We seek, among 12 crystals of space group Cm, a crystal whose minimum direct gap is 2.081 eV to within 0.100 eV. Each candidate is calculated in turn using PBE in CP2K 2026.2. Structural relaxation was carried out separately, with LDA, prior to these calculations.

Known values of the mean atomic mass for the candidates are as follows.

| candidate | mean atomic mass (u) |
|---|---|
| LiAsSe2 | 59.95 |
| La3ScO6 | 55.77 |
| GaInSe3 | 84.29 |
| TiZnWO6 | 43.68 |
| GaInTe3 | 113.47 |
| MgZnO2 | 30.42 |
| AlGa2InAs4 | 72.62 |
| Y2HfSiO7 | 45.13 |
| AlIn2As2P | 72.91 |
| GaInS3 | 56.14 |
| Al2Ga3InN6 | 38.50 |
| La3LuO6 | 68.77 |

Earlier results for crystals of space group Cm show that those with a higher mean atomic mass mostly have a smaller minimum direct gap. This guides the choice of the next candidate.

For GaInTe3, the first candidate, the calculation gives 0.467 eV. This is too low, so a crystal with a lower mean atomic mass is tried next: GaInSe3, whose mean atomic mass is 84.29 u. It gives 0.653 eV. The result falls short of the target. We therefore choose LiAsSe2, whose mean atomic mass is lower (59.95 u), and obtain 0.501 eV. This departs from the rule of thumb, since the result for LiAsSe2 moved away from the target. The mean atomic mass is not all that counts. The search continues. With the value too low, Al2Ga3InN6 is chosen next for its lower mean atomic mass of 38.50 u. The calculation returns 2.046 eV. The condition is satisfied, and the search is complete after four runs.